The task was to identify which of 9 crystals that contain iron has a net spin moment per atom of 1.906 μB within 0.050 μB. The net spin moment per atom was computed successively for individual candidates with r2SCAN in the unnamed code. Earlier calculations provide the density of states near the Fermi level for all candidates, as summarised below.

```
candidate         structure  DOS within 0.2 eV of the Fermi level (states/eV per atom)
YFeO3      cubic perovskite                                                       0.33
Mn2FeCo               F-43m                                                       0.78
Fe5Ni4Pt             P4/mmm                                                       0.65
TmInFe2             Heusler                                                       2.41
VFeRu2              Heusler                                                       0.35
Fe3Cu3Sb2             P-4m2                                                       0.43
Fe4CoNi3                R3m                                                       0.86
Al3Fe4               I4/mmm                                                       0.45
Fe4Co3Ni             I4/mmm                                                       0.81
```

For crystals that contain iron, earlier results indicate that the net spin moment per atom is mostly larger where the density of states near the Fermi level is higher. The search made use of this relation.

1. The first candidate, VFeRu2, gives a net spin moment per atom of 1.165 μB.
2. The value lies below the target. The next candidate, Fe4CoNi3, has a higher density of states near the Fermi level of 0.86 states/eV per atom and gives 1.890 μB.

As this value matches the target within the tolerance, the search ends with this crystal, after two runs in total.